At which thickness of a film with (001) faces does Na4ZnCdS4 (I222) attain a mean nearest-neighbour distance of 2.5563 Å, to within 0.0010 Å? This was determined from r2SCAN calculations performed with VASP. Calculations are available only at the following settings: 5.4, 10.9, 16.3 and 21.8 Å.

We began at 5.4 Å, which yields 2.5766 Å. Since the initial calculation was performed at the extreme setting and already exceeded the target, the search could continue in one direction only. The setting 16.3 Å was examined next and yielded 2.5492 Å. Since the target falls between the values obtained at 5.4 Å and 16.3 Å, we chose 10.9 Å, which lies between them. This yields 2.5558 Å. The tolerance is thus satisfied, and the search terminates after three runs.

The calculations described above are listed in the following table in the order in which they were performed.

```
thickness (Å),mean nearest-neighbour distance (Å)
5.4,2.5766
16.3,2.5492
10.9,2.5558
```